### Finding the biaxial strain in the (11-20) plane at which ScInCu2O4 (P-3m1) reaches a target mean nearest-neighbour distance

The question: at which biaxial strain in the (11-20) plane does the mean nearest-neighbour distance of ScInCu2O4 (P-3m1) reach 1.932 Å, within 0.001 Å? We answer it with PET-OMat-S calculations in UPET. The available settings are -0.75, 0, +0.75 and +1.5 %. No other values can be run.

At 0 %, the first run gives 1.924 Å. So far the value is too low. Physics helps here: stretching a crystal usually moves its atoms apart. The next run therefore uses +0.75 % and gives 1.932 Å. That is close enough to 1.932 Å. We stop here.